## Finding a chosen transverse speed of sound among crystals of space group I4/mmm

Goal: among 8 crystals of space group I4/mmm, find one with a transverse speed of sound of 1.703 km/s (tolerance 0.080 km/s). Each candidate is calculated separately in UPET at the PET-OMAD-S level.

From previous calculations, the mean nearest-neighbour distance of each candidate is listed below.

```
candidate,mean nearest-neighbour distance (Å)
AgTe2Se,2.88
Ti2NbN3,2.10
W3Ge4,2.65
Al3Ru2,2.53
LaRh2Si2,2.55
LaIr2Si2,2.56
Cd5Te4Se,2.90
LaCo2Si2,2.42
```

For crystals of space group I4/mmm, earlier results link a larger mean nearest-neighbour distance with a lower transverse speed of sound in most cases. Candidates are picked with this in mind. Beginning with LaCo2Si2 gives 3.502 km/s. The result is above target. Next comes AgTe2Se, whose mean nearest-neighbour distance is larger at 2.88 Å, and it gives 1.712 km/s. This is the crystal that was looked for, so the search stops here.